### Control of the in-plane stress of CdSn5S6 (Pm) by biaxial strain in the (010) plane

This search seeks the biaxial strain in the (010) plane at which the in-plane stress of CdSn5S6 (Pm) equals 0.74 GPa within 0.09 GPa, computed with r2SCAN+rVV10 in the unnamed plane-wave code. Calculations are available only at -1.5, -0.75, +0.75 and +1.5 %.

A first calculation at +0.75 % yields 0.40 GPa. With the value too low, the next step follows from physics: more stretching needs more tensile stress. Hence +1.5 %, giving 0.76 GPa. With this result within tolerance, the search for 0.74 GPa ends. Interpolation between the runs places exactly 0.74 GPa at about +1.458 %.